We determine the strain along [0001] under uniaxial stress for which the minimum direct gap of MgZnSe2 (P3m1) equals 2.189 eV within 0.010 eV, and we do so by running r2SCAN calculations in VASP. For this question, the available settings are 0, +1.5, +3 and +4.5 %, and we cannot compute any values in between.

The first run, at 0 %, gives 2.248 eV.

I start at one end of the range, and the result is too high. This leaves settings on one side only. With +3 %, the value becomes 2.131 eV.

From a linear estimate based on the last two runs, we expect the target near +1.5 %. We run at +1.5 %, the closest available setting, and obtain 2.192 eV.

The search stops here, with three runs in total, because this value matches 2.189 eV closely enough.